Selecting from crystals of four elements by density

Question: which of 10 crystals of four elements has a density of 7.754 g/cm³, within 0.200 g/cm³? The density is calculated one candidate at a time with PBEsol in Quantum ESPRESSO. Candidates with their known mean atomic mass:

<table>
<tr><th>candidate</th><th>structure</th><th>mean atomic mass (u)</th></tr>
<tr><td>CsLiTa2O6</td><td>P4/mmm</td><td>59.8</td></tr>
<tr><td>CaSn2PbO6</td><td>P4/mmm</td><td>58.1</td></tr>
<tr><td>CrFeCo2N4</td><td>Cm</td><td>35.2</td></tr>
<tr><td>ZrMoCN</td><td>P3m1</td><td>53.3</td></tr>
<tr><td>SrCaRuO4</td><td>I4mm</td><td>41.8</td></tr>
<tr><td>Zr2HfTiO8</td><td>Imm2</td><td>44.7</td></tr>
<tr><td>CaLaAlO4</td><td>I4mm</td><td>38.6</td></tr>
<tr><td>AuHgPbAs2</td><td>Cm</td><td>150.9</td></tr>
<tr><td>NiCuPdSn</td><td>F-43m</td><td>86.8</td></tr>
<tr><td>MnFeNiPd</td><td>P3m1</td><td>69.0</td></tr>
</table>

For crystals of four elements, earlier results link mean atomic mass and density: where the mean atomic mass is higher, the density is mostly higher as well. This sets the order of the search.

First candidate: AuHgPbAs2, density 10.607 g/cm³. To bring the value down, MnFeNiPd is chosen for its lower mean atomic mass (69.0 u). Result: 10.067 g/cm³. Too high, so a crystal with a lower mean atomic mass is next: CrFeCo2N4 (mean atomic mass 35.2 u). It gives 6.268 g/cm³. A straight line through the last two results puts the target at a mean atomic mass of about 48.4 u. Nearest remaining: Zr2HfTiO8 (44.7 u), which gives 6.197 g/cm³. The rule of thumb fails for Zr2HfTiO8: its result moved away from the target. So mean atomic mass is not the only factor. The search goes on. To bring the value up, CsLiTa2O6 is chosen for its higher mean atomic mass (59.8 u). Result: 7.689 g/cm³. This crystal meets the target within the tolerance. The search stops here.